Goal for MoSnSe2S2 (P3m1): find the biaxial strain in the (0001) plane at which its volume per atom reaches 22.118 Å³, within 0.030 Å³. We calculate this with rVV10 in the unnamed plane-wave code. The available settings are limited to -0.75, 0, +0.75 and +1.5 %, and the answer must be sought among these.

Run 1 at 0 % gives 22.281 Å³. -0.75 % is the next setting to try, since the current value is too high and stretching a crystal usually gives it more volume. It comes out at 22.121 Å³. That is within the tolerance, so the search stops here after two runs.